We seek a crystal among 14 crystals that contain cadmium with a minimum optical phonon frequency of 24 cm⁻¹, within 1 cm⁻¹. The minimum optical phonon frequency is computed for one candidate at a time. The calculations use PET-OMAD-S+D3(BJ) in UPET. The mean nearest-neighbour distance of every candidate is known from earlier calculations. It is shown below.

```
candidate	mean nearest-neighbour distance (Å)
MgZn2CdSe4 (Pm)	2.454
CdZnS2 (P3m1)	2.351
MgZnCd2Se4 (Amm2)	2.494
ZnCd2Te3 (I-4m2)	2.694
Mg2ZnCdSe4 (P3m1)	2.502
MgCd5Te6 (P3m1)	2.770
MgCd5Se6 (P3m1)	2.590
Mg2ZnCdTe4 (P3m1)	2.696
Cd4TeSe2S (Pmm2)	2.595
Mg2Cd2Te3Se (Fmm2)	2.643
MgCd5S6 (P3m1)	2.478
Cd2Hg2Te3S (Pm)	2.644
CdSiAs2 (I-42d)	2.409
Zn5CdTe3Se3 (P3m1)	2.494
```

We limit the rule to crystals that contain cadmium. For these, earlier results show that a larger mean nearest-neighbour distance mostly means a lower minimum optical phonon frequency. The next candidate is chosen accordingly. The search begins with CdSiAs2. It gives 39 cm⁻¹. This is too high. So a crystal with a larger mean nearest-neighbour distance comes next. That is Cd4TeSe2S, with a mean nearest-neighbour distance of 2.595 Å. It gives 27 cm⁻¹. A linear estimate asks for a mean nearest-neighbour distance of about 2.642 Å. Of the remaining crystals, Mg2Cd2Te3Se is nearest, with 2.643 Å. This gives 33 cm⁻¹. The value for Mg2Cd2Te3Se moved further from the target. The tendency with mean nearest-neighbour distance does not hold here. The search proceeds. To bring the value down, the next pick had a larger mean nearest-neighbour distance. It was MgCd5Te6, whose mean nearest-neighbour distance was 2.770 Å, and the result was 16 cm⁻¹. The last two results define a straight line. It reaches the target at a mean nearest-neighbour distance of roughly 2.710 Å. The nearest candidate left is Mg2ZnCdTe4, at 2.696 Å, which gives 25 cm⁻¹. This crystal is the one we were looking for. The search ends.